Which crystal fits? A target band gap among crystals that contain indium

The task is to find a crystal among 10 crystals that contain indium whose band gap is 0.797 eV. A deviation of 0.080 eV is allowed. We calculate one candidate after another with revPBE in FLEUR. The structures used here come from an earlier relaxation with PBE. The following table gives the known mean atomic mass of every candidate.

| candidate | mean atomic mass (u) |
|---|---|
| AlInCu2O4 (P-3m1) | 41.61 |
| AlInFe2Cu2 (P-6m2) | 63.43 |
| ScAl3In2N6 (P3m1) | 36.63 |
| In3I2Br (P-6m2) | 113.03 |
| ScAl2InN4 (P2/m) | 33.72 |
| InAu3O2 (Pmma) | 122.95 |
| In4Sb3P (P-43m) | 106.94 |
| LiIn2 (CdI2 type) | 78.86 |
| AlInCu2Pt2 (P-6m2) | 109.84 |
| ScInO3 (R3c) | 41.55 |

Earlier data on crystals that contain indium help here. In these, the band gap is mostly smaller where the mean atomic mass is higher. This tells us which candidate to try.

The first candidate is In4Sb3P. Its band gap comes out as 0.000 eV.

The last result is too low. We therefore try LiIn2, whose mean atomic mass of 78.86 u is lower. This gives 0.000 eV.

We are below the target. Next is AlInCu2O4, with a lower mean atomic mass of 41.61 u. Its result is 0.628 eV.

This is too low. So we pick a crystal with a lower mean atomic mass: ScAl3In2N6, with 36.63 u. It gives 0.846 eV.

The tolerance is met. We have found the crystal we were looking for.